## Ti2SeS (Imm2): finding the biaxial strain in the (100) plane that gives the wanted in-plane stress

To find the biaxial strain in the (100) plane at which the in-plane stress of Ti2SeS (Imm2) comes to 2.67 GPa (within 0.40 GPa), I ran PBE calculations in Quantum ESPRESSO 7.5. Keep in mind that calculations could only be done for -1.5, -0.75, +0.75 and +1.5 %.

I began at -0.75 % and got -2.04 GPa. So far the result is too low, and more stretching needs more tensile stress. That points to +1.5 %, and running it gave 3.87 GPa.

A straight line through the last two runs reaches the target at about +1.04 %. The nearest available setting is +0.75 %, which gives 1.96 GPa. No setting hits the target. The target of 2.67 GPa lies between the results for +0.75 % and +1.5 %, two neighbouring settings, but neither is within tolerance. The closest is +0.75 % at 1.96 GPa, and a straight line between the two results reaches the target at about +1.03 %.

Here are all the runs described above, in the order I made them:

```json
[
  {"strain (%)": -0.75, "in-plane stress (GPa)": -2.04},
  {"strain (%)": 1.5, "in-plane stress (GPa)": 3.87},
  {"strain (%)": 0.75, "in-plane stress (GPa)": 1.96}
]
```